The goal is a lattice thermal conductivity at 300 K of 439.8 W/(m K), within 3.0 W/(m K), for SiC (zinc blende), and the setting we vary is the strain along [110] under uniaxial stress. All runs use PBEsol in GPAW. Because runs can only be done at -2, -1, 0, +1 and +2 %, the question has to be settled at one of these settings.

The first run, at 0 %, gives 469.2 W/(m K). Because the result is too high and the trend is not yet known, a second calculation follows at −2 %, with 486.1 W/(m K). That was the wrong direction. Going back to the other side, at +2 %, gives 418.3 W/(m K). The linear estimate from the last two runs is about +0.7 %. The closest setting we can use is +1 %, which yields 438.2 W/(m K). With that, the result sits within the tolerance of the target, and the search closes after four runs.